Using MACE-MPA-0 in MACE 0.3.16, we searched among 12 crystals of the Cu3Au type for one whose density is 8.569 g/cm³, allowing a deviation of 0.300 g/cm³, and calculated the candidates one by one. The mean atomic mass of every candidate is already known and is listed in the table below.

```json
[
  {"candidate": "VAg3", "mean atomic mass (u)": 93.6},
  {"candidate": "Rb3Sr", "mean atomic mass (u)": 86.0},
  {"candidate": "Al3Ir", "mean atomic mass (u)": 68.3},
  {"candidate": "NbFe3", "mean atomic mass (u)": 65.1},
  {"candidate": "TaCu3", "mean atomic mass (u)": 92.9},
  {"candidate": "SrPb3", "mean atomic mass (u)": 177.3},
  {"candidate": "NbZn3", "mean atomic mass (u)": 72.3},
  {"candidate": "Ru3Sb", "mean atomic mass (u)": 106.2},
  {"candidate": "Mg3Sn", "mean atomic mass (u)": 47.9},
  {"candidate": "Mg3Cd", "mean atomic mass (u)": 46.3},
  {"candidate": "AlNi3", "mean atomic mass (u)": 50.8},
  {"candidate": "CrPt3", "mean atomic mass (u)": 159.3}
]
```

Among crystals of the Cu3Au type, a higher mean atomic mass has generally gone together with a higher density in earlier results, so the search was steered accordingly. For CrPt3, the first candidate, the density turned out to be 17.541 g/cm³. The result was too high. We therefore chose a candidate with a lower mean atomic mass, Al3Ir with 68.3 u, and obtained 7.899 g/cm³. The last two results, joined by a straight line, suggest a mean atomic mass of about 74.6 u. The nearest remaining candidate is NbZn3 (72.3 u), for which we found 7.819 g/cm³. With NbZn3, the result moved away from the target instead of toward it, a reminder that the mean atomic mass does not decide everything. The search continued. With the value below the target, we moved to Rb3Sr, whose mean atomic mass of 86.0 u is higher, and found 1.757 g/cm³. The result for Rb3Sr moved away from the target, contrary to the rule of thumb, so the mean atomic mass is evidently not all that counts. We continued the search from there. Since the value lay below the target, the next candidate was VAg3, which has a higher mean atomic mass of 93.6 u, and its calculation returned 8.800 g/cm³. This is the crystal that was sought, so the search ended here after five runs.